The aim is to find the biaxial strain in the (001) plane at which the in-plane stress of ZnSe (zinc blende) reaches 1.2 GPa, within 0.1 GPa. Calculations with PBEsol in VASP answer this. The available runs cover the settings -1.5, -0.75, +0.75 and +1.5 %. No other setting can be run.

At −1.5 %, the result is −1.2 GPa. The last result was too low. The correction follows from the fact that more stretching needs more tensile stress. The next run was made at +0.75 %. This gave 0.6 GPa. A straight line through the last two runs reaches the target at about +1.50 %. The nearest available setting is +1.5 %, which gives 1.1 GPa. This value is within the tolerance. The search ends after three runs.